The task is to find the thickness of a film with (001) faces at which SrO (rock salt) has a minimum direct gap of 2.61 eV, to within 0.01 eV. The minimum direct gap is calculated with PBEsol in GPAW. Keep in mind that the crystal can be computed at 7.7, 10.3, 12.8 and 15.4 Å only.

The first run, at 7.7 Å, gives 2.49 eV. Next comes 12.8 Å, which gives 2.59 eV. It is chosen because the first run, made at the extreme setting, gave a value that was too low, so only settings on the opposite side are left to try. The result improved without reaching the target. Continuing in the same direction to 15.4 Å yields 2.61 eV. This is within the tolerance of the target, so the search ends here.